## Adjusting strain along [010] under uniaxial stress to obtain a given transverse strain for HfNbSi2Ge2 (C2)

Using UPET with PET-OMat-S, I determine at which strain along [010] under uniaxial stress the transverse strain of HfNbSi2Ge2 (C2) is -0.08 %, to within 0.02 %. The protocol allows runs at -1, -0.5, +0.5 and +1 % and at no other settings.

I start at -0.5 %. The result is 0.09 %. So far the value is too high. It is known that a crystal that is stretched in one direction usually shrinks across it. I therefore choose +0.5 % as the next setting and obtain -0.09 %.

This is close enough to -0.08 %, so no further run is needed. Interpolating the results, exactly -0.08 % corresponds to about +0.444 %.